For C (P6_3/mmc), the biaxial strain in the (10-10) plane is to be found at which the density equals 3.651 g/cm³ to within 0.020 g/cm³. The question is answered by calculations with RPBE, using GPAW. No settings other than -4.5, -3, -1.5 and 0 % were considered in the calculations.

First, a run at 0 % is performed, giving 3.454 g/cm³. The next run used -3 %, which gave 3.661 g/cm³. This setting was chosen on the side indicated by physics, since stretching a crystal usually lowers its density and the preceding value was too low. This value lies within the tolerance, so the search was concluded after two runs.